Determination of the biaxial strain in the (001) plane giving a set volume per atom for Sn6Te3Se2S (C2/m)

Target: a volume per atom of 28.33 Å³ within 0.04 Å³ for Sn6Te3Se2S (C2/m). Variable: biaxial strain in the (001) plane. Calculations: PBEsol, VASP. Runs can be made only at -1, 0, +1 and +2 %.

First run, at +2 %: 28.57 Å³. The value so far is too high. Since stretching a crystal usually gives it more volume, the next setting is 0 %, on the side this indicates. It gives 28.10 Å³. Estimate (straight line, last two runs): +1.0 %. Available setting closest to it: +1 %, with 28.34 Å³. The target is 28.33 Å³, and this result is within the tolerance. Total: three runs.